At what biaxial strain in its plane does the band gap of PtSeS (single layer) reach 1.387 eV, to within 0.009 eV? We answer this with PBE calculations in Quantum ESPRESSO 7.5. Since calculations could be done at 0, +1, +2 and +3 % only, the question must be answered among these values.

We begin at 0 % and obtain 1.434 eV. Too high at the outermost setting: the remaining candidates all lie on one side. Moving to +1 %, we obtain 1.383 eV. This lies within the tolerance, so 1.387 eV counts as reached after two runs in total. For the record, interpolating between the runs gives about +0.92 % as the setting for exactly 1.387 eV.